### Identification of a crystal with a given Fermi velocity among crystals that contain aluminium

The question addressed was which of 9 crystals that contain aluminium attains a Fermi velocity of 2.89 ×10⁵ m/s, within 0.30 ×10⁵ m/s. The Fermi velocity was calculated successively for single candidates, using revTPSS with VASP. The geometries used were obtained from a preceding relaxation with PBE. The mean atomic mass was available for every candidate in advance and is tabulated below.

| candidate | mean atomic mass (u) |
|---|---|
| Al2PtIr (P4/mmm) | 110.3 |
| TiAlCo (P3m1) | 44.6 |
| TiNbAlRu (F-43m) | 67.2 |
| Al2CoPt (P4/mmm) | 77.0 |
| InAlSb2 (Pmm2) | 96.3 |
| AlFe2Co (P4/mmm) | 49.4 |
| Al2CoNi (P4/mmm) | 42.9 |
| AlCoCu2 (P2/m) | 53.3 |
| ZrAl (CsCl type) | 59.1 |

For crystals that contain aluminium, it was found earlier that the Fermi velocity is mostly higher where the mean atomic mass is higher. This trend is used in selecting candidates.

1. The search was started with AlCoCu2. Its Fermi velocity was found to be 3.92 ×10⁵ m/s.
2. A result above the target was obtained, so TiAlCo was selected, having a lower mean atomic mass of 44.6 u. The calculation gave 1.44 ×10⁵ m/s.
3. A linear estimate from the last two results placed the target at a mean atomic mass of about 49.7 u. The nearest candidate left was AlFe2Co (49.4 u), which gave 2.53 ×10⁵ m/s.

The search was ended without a match. From the results obtained so far and the rule by which the search was guided, the mean atomic mass of the wanted crystal is expected to lie between 49.4 u and 53.3 u, but none of the untried candidates falls in that interval. The closest result was obtained for AlFe2Co, with 2.53 ×10⁵ m/s.